### Biaxial strain in the (001) plane as a handle on the Young's modulus of BP (zinc blende)

The goal is a Young's modulus of 402.34 GPa, within 3.00 GPa, for BP (zinc blende). The setting to adjust is the biaxial strain in the (001) plane, and each run uses PBEsol in Quantum ESPRESSO 7.5. Runs can only be set up at the following settings: -3, -1.5, 0, +1.5 and +3 %.

A first calculation at +3 % yields 336.16 GPa. Since the starting setting was an extreme one and its result came out too low, the search can only move in one direction. Trying 0 % gives 370.70 GPa. A straight line through the last two runs reaches the target at about -2.7 %. The nearest available setting is -3 %, which gives 402.52 GPa. That is close enough to 402.34 GPa to lie within the tolerance, so the search stops after three runs.